Screening crystals that contain silicon for a given effective hole mass

The aim was to find, among 10 crystals that contain silicon, a crystal whose effective hole mass is 0.52 mₑ to within 0.10 mₑ. Each candidate was calculated separately using PBE in VASP. For each candidate, the band gap from earlier calculations is as follows.

```
candidate   structure  band gap (eV)
BeCdSi2P4         I-4            1.4
SnSiO4           Pmmm            1.4
Mg2SiGeN4        P2_1            3.3
HfSiN2O          P2_1            3.6
Zr2SiGeO8        Imm2            2.2
MnSiCO             Cm            1.2
Si3Ge2             Cm            0.5
Si2GePbO8          P3            1.7
Zr2HfSi3C6       P31m            0.9
SiGe2SnO8          Pm            1.4
```

As a guide, earlier results for crystals that contain silicon suggest that a larger band gap usually goes with a larger effective hole mass, and candidates are chosen on that basis.

The calculation for Si2GePbO8, the first candidate, gives 3.16 mₑ. Since the result is above the target, I chose a crystal with a smaller band gap, namely Zr2HfSi3C6 (0.9 eV), which gave 0.39 mₑ. A linear estimate from the last two results points to a band gap near 0.9 eV. The closest remaining candidate is MnSiCO, at 1.2 eV, which gives 1.20 mₑ. I have to report that the search did not turn up the crystal. From the data collected so far, and following the selection rule, its band gap ought to lie between 0.9 eV and 1.2 eV. No candidate that has not yet been tried sits in that window. For reference, the closest result was 0.39 mₑ for Zr2HfSi3C6.